### A screen of crystals that contain titanium by density

Among 12 crystals that contain titanium, the search looks for one with a density of 4.7 g/cm³ (within 0.3 g/cm³). Each candidate is calculated separately with MACE-MPA-0 in MACE 0.3.16.

The search uses the mean atomic mass of each candidate, already known and given in this table.

| candidate | structure | mean atomic mass (u) |
|---|---|---|
| TiTaGe | P-62m | 100.48 |
| TiSiSn2O8 | P-1 | 36.78 |
| TiTa2C3 | Immm | 74.30 |
| Ti3GeO8 | P3 | 28.69 |
| Hf3TiS8 | P-4m2 | 69.98 |
| BaSrHfTiO6 | Cm | 54.73 |
| TiO2 | rutile | 26.62 |
| Hf2Ti3CrN6 | P-6 | 53.05 |
| Ti8C3N | C222 | 36.08 |
| ZrTiO4 | P2_1/m | 33.85 |
| SrCaTiSnO6 | Pmmm | 39.03 |
| TiSiC2 | P3m1 | 24.99 |

Earlier results for crystals that contain titanium show that those with a higher mean atomic mass mostly have a higher density. This guides the choice of candidates. The search starts with SrCaTiSnO6, whose density turns out to be 5.1 g/cm³. That is above the target. The next candidate therefore has a lower mean atomic mass: TiSiSn2O8, at 36.78 u, which gives 5.6 g/cm³. With TiSiSn2O8, the result went the wrong way. This shows that the mean atomic mass is not the only factor, and the search continues from here. To bring the result down, the search picks a crystal with a lower mean atomic mass: Ti3GeO8 (28.69 u). It gives 2.2 g/cm³. Drawing a straight line through the last two points gives a mean atomic mass of roughly 34.64 u for the target, and the nearest remaining candidate, ZrTiO4 (33.85 u), yields 4.9 g/cm³. This crystal fits the search, and no further candidates are needed.